### Determination of the biaxial strain in the (001) plane that sets the strain normal to the plane of Ba2HfTiO6 (P4mm)

Calculations with PET-OMat-S in UPET 0.3.1 determine which biaxial strain in the (001) plane brings the strain normal to the plane of Ba2HfTiO6 (P4mm) to -1.14 %, within 0.30 %. Only the settings -3, -1.5, +1.5 and +3 % are accessible to the calculations.

A first calculation at +3 % gives -2.08 %. So far the result is too low. It is known that a crystal that is stretched in a plane usually gets thinner across it. The next setting is therefore -1.5 %, and it yields 1.31 %. The last two runs define a straight line that meets the target at about +1.8 %. At +1.5 %, the nearest setting available, the result is -1.10 %. With this result inside the tolerance of the target, the search is complete.

The table below lists all runs described above in the order in which they were carried out.

```
strain (%)  normal strain (%)
3                       -2.08
-1.5                     1.31
1.5                     -1.10
```